Searching crystals that contain aluminium for a wanted transverse speed of sound

The aim is to find, among 14 crystals that contain aluminium, one with a transverse speed of sound of 2.108 km/s, within 0.090 km/s. We calculate the transverse speed of sound for one candidate at a time with SevenNet-l3i5 in SevenNet. Earlier calculations give the volume per atom of each candidate, listed below.

```
candidate            volume per atom (Å³)
Al2GaInO6 (P-3m1)                   10.57
Al3Te2S (P-3m1)                     21.81
Al3CuIr (P3m1)                      15.44
AlIrO4 (I4_1md)                     10.11
Ti3Nb3Al2C4 (P-3m1)                 13.22
LaScTiAlO6 (R3)                     11.66
AlGa2InO6 (Pm)                      11.48
NbAlO4 (P2_12_12)                   10.55
Mg3AlGaO6 (R3m)                     11.15
Ga3AlN4 (Pm)                        11.45
Sc6AlN7 (C2/m)                      11.13
AlGa3In2Sb6 (Cm)                    32.17
AlGaAg2S4 (I-4)                     21.95
Ti2Al9NiPt3 (R3)                    16.49
```

Since earlier results for crystals that contain aluminium show a larger volume per atom mostly going with a lower transverse speed of sound, the search follows that pattern when choosing candidates.

1. Starting with Al2GaInO6, we get 4.048 km/s.
2. Since that is too high, we pick Al3Te2S, whose volume per atom is larger at 21.81 Å³. Its result is 2.526 km/s.
3. The result is above the target, so the next candidate should have a larger volume per atom. AlGaAg2S4, with 21.95 Å³, comes out at 2.070 km/s.

That fits, so the search stops with this crystal.